Goal: among 13 films with (100) faces that contain palladium, find one whose net spin moment per atom is 0.895 μB within 0.030 μB. Method: PBEsol calculations in VASP, one candidate after another. Before choosing, we collect what is already known. Earlier calculations provide the mean nearest-neighbour distance for each candidate:

```
candidate        crystal structure                     film  mean nearest-neighbour distance (Å)
NiPd(100)                        –  13 Å, Pd at the surface                                 2.50
FeNi4Pd2(100)                 C2/m                   12.7 Å                                 2.46
Ni3Pd(100)                    Pmmn                    6.2 Å                                 2.48
Co3CuPd2(100)                    –   8 Å, Cu at the surface                                 2.41
Ni2Pd(100)                    Immm                    5.2 Å                                 2.45
Ni3Pd2(100)                   C2/m                   11.0 Å                                 2.49
NiPdPt3(100)                     –   8 Å, Ni at the surface                                 2.58
FeCo2Pd2(100)                 C2/m                   10.9 Å                                 2.46
Ni4Pd(100)                    C2/m                   10.8 Å                                 2.41
VPd3(100)                   I4/mmm                    3.8 Å                                 2.51
CoPd(100)                     Pmmn                    5.3 Å                                 2.41
FeNi2Pd(100)                I4/mmm                    7.3 Å                                 2.48
FeNi2Pd2Pt(100)                 C2                    8.7 Å                                 2.52
```

Earlier results for films with (100) faces that contain palladium show that those with a larger mean nearest-neighbour distance mostly have a smaller net spin moment per atom. This rule guides the choice of the next candidate.

The first calculation is for FeCo2Pd2(100) and gives 1.426 μB. To lower the result, we choose a larger mean nearest-neighbour distance. The candidate FeNi2Pd2Pt(100) (2.52 Å) gives 0.895 μB. This crystal meets the target of 0.895 μB within the tolerance. The search ends here, after two runs.